Target Fermi velocity among crystals of space group P3m1

Task: find which of 13 crystals of space group P3m1 has a Fermi velocity of 2.630 ×10⁵ m/s within 0.300 ×10⁵ m/s, calculating the Fermi velocity with r2SCAN in VASP 6.6.1 for one candidate at a time. The crystal structures were relaxed beforehand with PBE.

Candidates with their known mean atomic mass:

| candidate | mean atomic mass (u) |
|---|---|
| CoPdGe | 79.33 |
| CuAgPtIr | 139.68 |
| Co2NCl | 41.83 |
| NiCuMo | 72.73 |
| ZnInNiP | 67.47 |
| HfTiCN | 63.09 |
| TiNbC | 50.93 |
| ZnInNiSn | 89.40 |
| GaCuO2 | 41.32 |
| AlRuW | 103.96 |
| NiPt2Rh | 137.94 |
| SiSnPbC | 91.50 |
| InCuAu | 125.11 |

Among crystals of space group P3m1, a higher mean atomic mass has mostly gone with a higher Fermi velocity in earlier results, and the choice follows this.

The first candidate is NiCuMo, with a Fermi velocity of 3.852 ×10⁵ m/s.

The result is too high. TiNbC, with the lower mean atomic mass of 50.93 u, follows and gives 2.662 ×10⁵ m/s.

This crystal is therefore the answer, found after two runs.